The target is an effective electron mass of 0.595 mₑ (within 0.005 mₑ) for Mo4SeS7 (P3m1). Calculations with PBE+D3(BJ) in GPAW locate the required pressure. Runs are available at 0, 1, 2, 3 and 4 GPa and at no intermediate values.

We start at 0 GPa and obtain 0.654 mₑ.

Here the first setting, taken from one end of the range, gave too high a result. Consequently, the search moves to 2 GPa, which gives 0.592 mₑ.

The result agrees with the target of 0.595 mₑ within the tolerance, and the search is complete.

An interpolation between the runs places the exact value of 0.595 mₑ near 1.90 GPa.